### Lattice parameter c of Ca3SiO (Imma) as a function of share of O replaced by S

At which share of O replaced by S does Ca3SiO (Imma) attain a lattice parameter c of 6.832 Å, to within 0.004 Å? This was determined from B3LYP calculations performed with the unnamed plane-wave code. Calculations are available only at the following settings: 0, 8.33, 12.5 and 25 %.

The first run, at 8.33 %, gives 6.787 Å. The result is too low. Because one run does not reveal the trend, a further calculation at 12.5 % was carried out, giving 6.825 Å. The last step went in the right direction but not far enough, so the next run was made further on, at 25 %. It gives 6.834 Å. The result is within the tolerance, so no further runs were required. By interpolation, the setting that would give exactly 6.832 Å is estimated at about 22.22 %.